At which biaxial strain in the (0001) plane does ZnCd5O6 (P-3m1) reach a mean nearest-neighbour distance of 2.3163 Å, within 0.0020 Å? This is answered with PBEsol+D3 calculations in SIESTA. Only the settings 0, +1.5, +3 and +4.5 % are available for calculation.

Run 1 is at 0 % and gives 2.2929 Å.

The search has so far given a value that is too low. We used the fact that stretching a crystal usually moves its atoms apart to choose the next setting. That setting is +3 %. The result is 2.3171 Å. This is within the tolerance. The search is complete.